This section describes a search among 15 crystals that contain germanium for one whose formation energy equals −2.00 eV/atom, within 0.10 eV/atom. Each candidate is calculated individually with PBEsol in VASP.

Values of the volume per atom from earlier calculations are available for each candidate and are shown in the table below.

```
candidate           volume per atom (Å³)
IrRuSiGe (P2_1)                     13.9
Sr2ZrGeO6 (Amm2)                    12.8
NbInGe2O6 (P4/mmm)                  13.1
Y3GeN3O2 (Fmm2)                     12.3
LaCu2Ge2 (I4/mmm)                   17.6
GeSnSb2Te3Se2 (Cm)                  29.3
SiGeO4 (Cmmm)                        8.6
HfGeO4 (P2_1/c)                     10.8
SiGeSnPb (Pmm2)                     29.1
ZrNi3Si3Ge (Pm)                     13.9
Ga2CuGeN4 (P-6m2)                   10.9
Zn2Ge3 (C2/m)                       17.3
ZnCu2GeTe4 (Aem2)                   26.8
InGeSbTe4 (I-4m2)                   30.1
MgGeSeC (R3m)                       19.4
```

Earlier results for crystals that contain germanium show that those with a larger volume per atom mostly have a higher formation energy. This relation is used to guide the choice of candidates.

The first candidate is IrRuSiGe, whose formation energy comes out as −0.43 eV/atom.

The value lies above the target. The search therefore moves to HfGeO4, whose volume per atom of 10.8 Å³ is smaller, and obtains −2.64 eV/atom.

The straight line through the two latest results reaches the target at a volume per atom near 11.7 Å³. Y3GeN3O2, whose volume per atom of 12.3 Å³ is the closest among those left, gives −2.00 eV/atom.

The value agrees with the target of −2.00 eV/atom within the tolerance, so this crystal is the one being looked for.